### Mean nearest-neighbour distance of BaYSe2F (P4/mmm) as a function of biaxial strain in the (001) plane: locating a target value

This section determines, by BEEF-vdW calculations in VASP, the biaxial strain in the (001) plane that brings the mean nearest-neighbour distance of BaYSe2F (P4/mmm) to 2.6975 Å with a tolerance of 0.0020 Å. It should be borne in mind that the workflow permits runs at -3, -2, -1 and 0 % alone.

Starting at -1 % yields 2.7107 Å. It is known that stretching a crystal usually moves its atoms apart. With the present value too high, the search therefore moves to -2 %, which returns 2.6980 Å. This is within tolerance of the target, so the search ends here.